We vary the thickness of a film with (111) faces for Ir (fcc). The goal is a mean nearest-neighbour distance of 2.657 Å, within 0.002 Å. The calculations use PBEsol in Quantum ESPRESSO. Only a fixed set of settings is available. These are 6.6, 11.1, 15.5 and 19.9 Å.

The first run is at 11.1 Å. It gives 2.677 Å. Too high so far. A single run cannot show the direction. We therefore try 6.6 Å, which gives 2.658 Å. This value is close enough to the target. No further runs are needed.